### Matching a wanted elastic constant C33 within crystals that contain magnesium

Which of 11 crystals that contain magnesium has an elastic constant C33 of 310 GPa, within 9 GPa? The elastic constant C33 is calculated for one candidate at a time with MACE-MPA-0 in MACE. The following table gives the formation energy of the candidates, as obtained in earlier calculations.

| candidate | formation energy (eV/atom) |
|---|---|
| Mg6Sb3As (R-3m) | -0.32 |
| MgAlGaSe4 (R3m) | -0.77 |
| Mg4GeSnO8 (P3m1) | -2.32 |
| MgGa4CdO8 (R3m) | -2.00 |
| Mg3HgSe2S2 (P3m1) | -1.02 |
| Mg4SiGeO8 (P3m1) | -2.67 |
| MgSiSeC (R3m) | 0.11 |
| Mg8TeSe3S4 (P3m1) | -1.27 |
| Mg4PbAs2P2 (P4/mmm) | -0.23 |
| MgFeCo2 (P4/mmm) | 0.04 |
| MgCuO2 (P-6m2) | -1.68 |

Among crystals that contain magnesium, a higher formation energy has mostly gone with a lower elastic constant C33 in earlier results. This trend guides the choice of candidates.

Starting with Mg6Sb3As, the calculated elastic constant C33 is 83 GPa.

The last result falls short of the target, so Mg4SiGeO8 is calculated next, with a lower formation energy of -2.67 eV/atom. It gives 312 GPa.

This crystal is the one that was looked for, so the search ends here.